# Setting the in-plane stress of MgHg3SeS3 (Pm) by varying the biaxial strain in the (001) plane

The biaxial strain in the (001) plane at which the in-plane stress of MgHg3SeS3 (Pm) reaches 0.656 GPa, within 0.100 GPa, is sought by calculations with SevenNet-0 in SevenNet. No settings other than -2, -1, +1 and +2 % were considered in the runs.

Starting at −1 %, a value of −0.597 GPa is obtained. The result is too low, and more stretching needs more tensile stress. The next setting is therefore +2 %, for which 1.226 GPa is obtained. The target is estimated at about +1.1 % by a straight line through the last two points. A run at +1 %, the nearest available setting, gives 0.600 GPa. The target is thus met within the tolerance after three runs.